A crystal with a density of 18.9 g/cm³, within 0.3 g/cm³, was searched for among 9 crystals that contain platinum. To this end, the density was computed with VASP 6.6.1, using r2SCAN, for one candidate at a time. The table below summarizes the mean atomic mass of the candidates, which was known prior to the search.

| candidate | mean atomic mass (u) |
|---|---|
| NiPt3 (Cu3Au type) | 161.0 |
| PtW2Ge5 (P4/mmm) | 115.7 |
| Hf5Pt3Si8 (Pm) | 106.4 |
| ScPt3B (Pm-3m) | 128.2 |
| Al4CoNi2Pt (P4/mmm) | 59.9 |
| PdPt3Ge4 (Pm) | 122.8 |
| PtIrRuMo3 (Amm2) | 129.4 |
| PdPt3Si8 (C2/m) | 76.4 |
| Al4CoNiPt2 (Pm) | 77.0 |

Earlier results for crystals that contain platinum show that those with a higher mean atomic mass mostly have a higher density. This trend was used to guide the choice of candidates.

Initially, Al4CoNi2Pt was calculated, and its density was found to be 8.1 g/cm³. The result lay below the target. Accordingly, a candidate with a higher mean atomic mass was selected, namely NiPt3 (161.0 u), which gave 18.7 g/cm³. With this value, the crystal sought was found, and no further candidates were examined.